## Search among crystals that contain tellurium for a crystal with a prescribed transverse speed of sound

The aim was to identify, among 11 crystals that contain tellurium, a crystal whose transverse speed of sound equals 1.895 km/s to within 0.030 km/s. Calculations at the PET-MAD-S 1.6 level were run with UPET 0.3.1 for one candidate at a time.

The table below gives the volume per atom of each candidate, as obtained in earlier calculations.

```
candidate              volume per atom (Å³)
RbTlTe (Pnma)                          42.4
MgBeHg2Te4 (P3m1)                      31.8
Ge4Te3Se (Pm)                          27.0
NaLaTeSe (R3m)                         31.2
Ge2SnTe2Se (P3m1)                      28.3
NaSc2AgTe3Se (P4/mmm)                  25.7
MgTe (wurtzite)                        33.8
Mg2Cd2TeS3 (Pm)                        26.3
Zn4TeSe2S (P3m1)                       23.4
Zn5HgTe3S3 (P3m1)                      25.1
Hf2Te2HF3 (Fmmm)                       23.4
```

In earlier results for crystals that contain tellurium, candidates with a larger volume per atom mostly showed a lower transverse speed of sound. The search is directed accordingly. A first calculation for Zn5HgTe3S3 gave 2.101 km/s. The value exceeds the target. Accordingly, Ge2SnTe2Se, whose volume per atom is larger at 28.3 Å³, was calculated next and yielded 1.867 km/s. The target of 1.895 km/s is thus met within the tolerance, and the search is concluded after two runs.